Goal: among 11 films that contain tin, find one with an electron affinity of 4.480 eV within 0.090 eV. Each candidate is calculated in turn with PBEsol using GPAW 26.7.0.

The band gap of each candidate is known from earlier calculations, as listed below.

| candidate | crystal structure | film | band gap (eV) |
|---|---|---|---|
| Sn3Se2O4(001) | – | 8 Å, Se at the surface | 0.6 |
| Ge2SnPb3Te6(110) | – | 10 Å, Ge at the surface | 0.4 |
| Si3GeSn2(100) | I-4m2 | 6.2 Å, H-capped | 1.0 |
| Na2CdSnSe4(010) | C2/m | 9.9 Å | 0.5 |
| Na4SnS4(001) | P-42_1c | 6.9 Å | 2.1 |
| Cd2SnO4(010) | Pbam | 5.0 Å | 0.9 |
| MgSn2Br6(10-10) | P-31m | 12.3 Å | 2.0 |
| Sr2HfSnO6(100) | I4/m | 5.7 Å | 3.0 |
| Cd2SiSnP4(100) | I-4 | 8.6 Å | 0.9 |
| ZnSnSbAs(110) | – | 9 Å, As at the surface | 0.3 |
| Ba2SnO4(001) | I4/mmm | 13.3 Å | 2.5 |

Guiding the choice is a trend from earlier results for films that contain tin: those with a larger band gap mostly have a smaller electron affinity. With Na4SnS4(001) as the starting point, the result is 3.795 eV. Since the result falls short of the target, MgSn2Br6(10-10) follows, with a smaller band gap of 2.0 eV, and yields 3.971 eV. Below target, so the search moves to a smaller band gap: Si3GeSn2(100) at 1.0 eV gives 3.621 eV. Against expectation, Si3GeSn2(100) lands further from the target. Clearly band gap alone does not decide, and the search continues. With the value too low, ZnSnSbAs(110) is tried next for its smaller band gap of 0.3 eV. Result: 4.485 eV. The search ends here, after four runs: this crystal meets the target, 4.480 eV.